### Selection by density among crystals of two elements

The task is to find which of 14 crystals of two elements has a density of 9.384 g/cm³, within 0.400 g/cm³. The density is calculated for one candidate at a time with r2SCAN in VASP.

The following table gives the known mean atomic mass of each candidate.

```
candidate	structure	mean atomic mass (u)
AuPd	I4/mmm	152
NbMo2	cubic Laves	95
NbSi	Amm2	60
Rh3Ru7	P-6m2	102
YRu2	P6_3/mmc	97
Hg2Pd	P4/mmm	169
Nb2Re	Fmmm	124
AlAg	Fd-3m	67
Lu2C3	I-43d	77
KSb	P2_1/c	80
TiO	C2/m	32
Ti2Mo3	C2/m	77
AlSe	I4/mcm	53
CuBr	rock salt	72
```

Previous results for crystals of two elements point to a common tendency, namely that a higher mean atomic mass mostly accompanies a higher density. This informs the choice. The first calculation, for CuBr, yielded 6.216 g/cm³. The value lies below the target. The next calculation was for Rh3Ru7, which has a higher mean atomic mass (102 u), and the result was 12.382 g/cm³. The straight line through the two latest results met the target at a mean atomic mass of about 87 u, and KSb, at 80 u, was the nearest candidate left. It gave 3.455 g/cm³. Drawing a straight line through the previous two results pointed to a mean atomic mass of about 95 u. Among those left, NbMo2 (95 u) was closest. Its result was 9.202 g/cm³. The result matches the target of 9.384 g/cm³, so this is the crystal that was looked for. The search took four runs.